# Finding a crystal with the right substitution energy among selenium-doped crystals

Our question: among 10 selenium-doped crystals, which one has a substitution energy of 4.446 eV, to within 0.200 eV? Each candidate is calculated separately with r2SCAN+D4 in the unnamed code.

The following table collects the distance to the site's neighbours of each candidate from earlier calculations.

| candidate | crystal structure | defect | mean distance to neighbours (Å) |
|---|---|---|---|
| InN | wurtzite | Se-doped, cell of 48 atoms | 2.092 |
| ZnO | rock salt | Se-doped, cell of 54 atoms | 2.355 |
| Zn2In2S5 | R3m | Se-doped, cell of 36 atoms | 2.335 |
| AlAgO2 | R-3m | Se-doped, cell of 52 atoms | 2.340 |
| CuInS2 | I-42d | Se-doped, cell of 32 atoms | 2.684 |
| ZnAl2O4 | spinel | Se-doped, cell of 28 atoms | 2.309 |
| SbS2 | – | Se-doped, sheet, cell of 30 atoms | 2.549 |
| Ag3AsS4 | Pmn2_1 | Se-doped, cell of 32 atoms | 2.585 |
| Al4SbAs2P | P-42m | Se-doped, cell of 64 atoms | 2.571 |
| In2S3 | R-3c | Se-doped, cell of 40 atoms | 2.707 |

When we look at earlier results for selenium-doped crystals, a larger distance to the site's neighbours tends to go with a lower substitution energy. That gives us a sensible way to choose. The first candidate is Se-doped Zn2In2S5, and its substitution energy comes out as 0.420 eV. Since the value falls short, we look for a smaller distance to the site's neighbours. Se-doped InN has 2.092 Å, and its result is 4.549 eV. This crystal matches the target closely enough, and the search is complete.